There are 9 crystals of space group P-4m2 to choose from, and the aim is an effective electron mass of 0.77 mₑ, within 0.03 mₑ. Each candidate's effective electron mass is computed separately at the PBEsol level in PySCF.

Previous calculations provide the minimum direct gap for all of the candidates. These values are given below.

\begin{tabular}{lr}
\hline
candidate & minimum direct gap (eV) \\
\hline
Al3InSb2As2 & 0.84 \\
LaTaO4 & 2.50 \\
KLiH2S2 & 2.99 \\
CdZnS2 & 1.32 \\
AlInAs2 & 0.62 \\
KLiH2Se2 & 2.34 \\
ZrHfN2F2 & 3.72 \\
Al3InAs2P2 & 1.23 \\
YAlN2 & 2.14 \\
\hline
\end{tabular}

For crystals of space group P-4m2, previous results indicate that the effective electron mass tends to be larger when the minimum direct gap is larger. This tendency informs which candidate is tried. The first candidate is AlInAs2, whose effective electron mass comes out at 0.05 mₑ. This is too low, so a crystal with a larger minimum direct gap is taken next: LaTaO4, whose minimum direct gap is 2.50 eV. It gives 0.79 mₑ. The result agrees with the target of 0.77 mₑ to within the tolerance, so this crystal is the one required.